Goal: the strain along [100] under uniaxial stress at which Sc2AlGaB2N6 (Cm) has a volume per atom of 10.40 Å³, within 0.01 Å³. Calculations with PET-MAD-S 1.6 in UPET. The settings are limited to -2, -1, 0, +1 and +2 %.

At -1 % the result is 10.24 Å³. Value too low. Because stretching a crystal usually gives it more volume, the search moves to +1 %. Result: 10.35 Å³.

A straight line through the last two runs reaches the target near +1.9 %. The nearest available setting is +2 %, which gives 10.40 Å³. That meets the target of 10.40 Å³ within tolerance after three runs. Search complete.